## Finding the strain along [111] under uniaxial stress at which In2CdSe4 (spinel) reaches a target mean nearest-neighbour distance

The question is at which strain along [111] under uniaxial stress the mean nearest-neighbour distance of In2CdSe4 (spinel) reaches 2.7333 Å, within 0.0005 Å. We answer it with PBE calculations in VASP. The available runs are at 0, +0.8, +1.6 and +2.4 % only.

The first calculation is at 0 %, and it gives 2.7230 Å. The value so far is too low. Since stretching a crystal usually moves its atoms apart, the next setting to try is +1.6 %, and it gives 2.7297 Å. From the last two runs, a straight line gives about +2.46 %. Closest available is +2.4 %, which gives 2.7330 Å. The result matches 2.7333 Å within the tolerance, which ends the search after three runs.